For Mg2CdHgTe4 (Cm), the thickness of a film with (010) faces is varied until the minimum direct gap equals 1.625 eV within 0.020 eV. All runs use PBE in Quantum ESPRESSO. Runs are restricted to the settings 4.7, 7, 9.3 and 11.7 Å.

The first run is made at 4.7 Å. Result: 2.064 eV. The result from the first run, made at one end of the settings, is too high. The search is thus confined to one side, and 9.3 Å follows. The value obtained is 1.573 eV. The results at 4.7 Å and 9.3 Å bracket the target. At 7 Å, in between, 1.628 eV is obtained. This result lies within the tolerance, so no further runs are needed. Total: three runs.